PET-OMat-S calculations in UPET 0.3.1 locate the pressure that gives SrCN2 (R-3m) a density of 3.04 g/cm³, within 0.02 g/cm³. The available runs cover 0, 2, 4, 6 and 8 GPa and no settings in between.

The first run, at 0 GPa, gives 3.00 g/cm³.

The current result is too low, and pressure raises the density. The search therefore tries 2 GPa next and obtains 3.11 g/cm³. This search ends without a qualifying setting. The neighbouring settings 0 GPa and 2 GPa bracket the target of 3.04 g/cm³, and neither falls within the tolerance. The closest result belongs to 0 GPa, at 3.00 g/cm³. Linear interpolation between the two results gives about 0.7 GPa for the target.